# The biaxial strain in the (001) plane that gives SrCaHf2O6 (I-42m) a chosen band gap

For SrCaHf2O6 (I-42m), the band gap depends on biaxial strain in the (001) plane. The aim is a value of 4.114 eV, within 0.004 eV. The calculations are done with LDA in the unnamed code. The settings at which a calculation may be performed are restricted to -3.6, -2.4, -1.2 and 0 %.

Start at 0 %. The result is 4.134 eV. An end setting was tried first, and the value was too high. The remaining settings all lie on one side of it. Next comes -2.4 %, which gives 4.085 eV. A linear estimate puts the target near -1.0 %. The nearest setting available is -1.2 %. There the result is 4.113 eV. The value is close enough to the target. No further runs are needed.